The aim was to find, among 12 crystals of space group R3m, a crystal with a density of states near the Fermi level of 0.753 states/eV per atom within 0.010 states/eV per atom. Calculations used optB86b-vdW in VASP 6.6.1, one candidate after another. Structural relaxation had been done with PBE before these calculations.

The table lists the mean atomic mass of each candidate, which was already known.

```
candidate   mean atomic mass (u)
Nb4WCN4                     62.4
Nb4CrCN4                    49.2
ZnGeAsP                     61.0
TiMo2Si2C5                  35.6
TaAlWC                     100.9
Nb4MoCN4                    53.6
CaSiGe                      46.9
TiAlWC                      67.7
HfAlWC                     100.3
Zr4HfCN4                    61.1
ZnCoTeO                     67.0
TiV2Si2C5                   26.6
```

Earlier results for crystals of space group R3m show that those with a higher mean atomic mass mostly have a higher density of states near the Fermi level. We used this to guide the choice.

We began with TiMo2Si2C5, which gives 0.432 states/eV per atom.

The value is too low. The next candidate, TiAlWC, has a higher mean atomic mass of 67.7 u and gives 0.607 states/eV per atom.

A straight line through the last two results points to a mean atomic mass near 94.5 u. The nearest candidate left is HfAlWC (100.3 u), and it gives 0.456 states/eV per atom.

For HfAlWC, the value went the wrong way. The mean atomic mass alone does not decide the result. To raise the result, we chose TaAlWC, whose mean atomic mass is higher (100.9 u). This gives 0.750 states/eV per atom.

It is therefore the crystal we were looking for. The search took four runs.